For MnNi (CsCl type), the pressure is sought at which the lattice parameter a comes to 2.85 Å (within 0.01 Å). Calculations with SCAN in VASP were used for this. Runs can only be performed at the following settings: 0, 5, 10 and 15 GPa.

Starting at 5 GPa, the result is 2.88 Å. The value so far is too high. Since pressure usually shortens the lattice parameters, the next run uses 15 GPa, which gives 2.83 Å.

A linear estimate from the last two runs puts the target at about 11.0 GPa. The closest setting available, 10 GPa, was used and gives 2.85 Å. The result is close enough to the target of 2.85 Å, and three runs were needed in total.